In this exercise we look for the share of Bi replaced by P at which Ca4BiSbO (I4mm) has a band gap of 1.07 eV, within 0.01 eV. The calculations are done with PBEsol in VASP. The setting cannot be varied freely here, because results can be obtained at 0, 33.3, 66.7 and 100 % and at no other values.

Our first run is made at 33.3 %, and it gives 0.84 eV. We are below the target and do not yet know the direction to move in, so we calculate at 100 % as well and get 1.07 eV. That is close enough to 1.07 eV to meet the tolerance, and the search is therefore finished.